Which biaxial strain in the (010) plane gives Mg2Zn3O5 (Imm2) a volume per atom of 12.67 Å³, within 0.03 Å³? We address this with MACE-MPA-0 calculations in MACE 0.3.16. Calculations are available only at 0, +1.2, +2.4 and +3.6 %.

We begin with 0 %, which gives 12.33 Å³. The result to date is too low. The next step follows from the fact that stretching a crystal usually gives it more volume. Setting +1.2 % gives 12.50 Å³. A linear estimate from the last two runs points to about +2.4 %. We run the closest available setting, +2.4 %. This yields 12.69 Å³. It matches 12.67 Å³ within the tolerance. The search ends after three runs.